Using PBE in VASP 6.6.1, we will calculate the maximum atomic spin moment of 8 crystals of space group Pmmm one by one until we find one at 0.621 μB, allowing a deviation of 0.070 μB. From earlier calculations we already know the mean nearest-neighbour distance of each candidate. The table lists them.

| candidate | mean nearest-neighbour distance (Å) |
|---|---|
| CoNiCuPt | 2.5953 |
| MnFePdPt | 2.6924 |
| Mn2Al4NiHg | 2.6169 |
| MgMn2Al4Ni | 2.6087 |
| MnFe2Ni7Pt2 | 2.5408 |
| Cr3TlB4 | 2.0341 |
| SrCaTaVO6 | 2.1415 |
| Fe2PdPt | 2.6868 |

Earlier results for crystals of space group Pmmm show that those with a larger mean nearest-neighbour distance mostly have a larger maximum atomic spin moment. We can use this to guide the choice.

We begin with MgMn2Al4Ni. Its calculated maximum atomic spin moment is 2.547 μB.

The value lies above the target. A crystal with a smaller mean nearest-neighbour distance is therefore next: SrCaTaVO6, whose mean nearest-neighbour distance is 2.1415 Å. It gives 1.652 μB.

Because the result is too high, we choose Cr3TlB4, whose mean nearest-neighbour distance of 2.0341 Å is smaller. Its result is 0.585 μB.

Here we have found the crystal we wanted, after three runs.